For MoS2 (single layer), which biaxial strain in its plane gives a mean nearest-neighbour distance of 2.3946 Å, within 0.0020 Å? We answer this with calculations in UPET, using PET-OMat-S. Runs are possible at -2.4, -1.2, 0, +1.2 and +2.4 % and at no other settings.

A first calculation at 0 % yields 2.4109 Å. So far the result is too high. Given that stretching a crystal usually moves its atoms apart, the setting on the side indicated is -2.4 %, and it yields 2.3952 Å. Since this is close enough to 2.3946 Å, the search ends at this point.